We search for the biaxial strain in the (10-10) plane at which the mean nearest-neighbour distance of CoPtO2 (R-3m) reaches 1.928 Å within 0.002 Å, computing each run with PBEsol in the unnamed plane-wave code. We restrict the calculations to the settings -1.5, 0, +1.5 and +3 %, since the setup admits no others.

Starting at −1.5 %, we find 1.894 Å.
The current value is too low. Since stretching a crystal usually moves its atoms apart, the search moves to 0 %, which gives 1.912 Å.
A linear estimate from the last two runs places the target near +1.3 %. We run at +1.5 %, the closest setting available, and obtain 1.920 Å.
From a linear estimate through the last two points, the target lies at about +3.0 %. At the nearest setting, +3 %, we find 1.928 Å.
That meets the tolerance, so no further run is needed.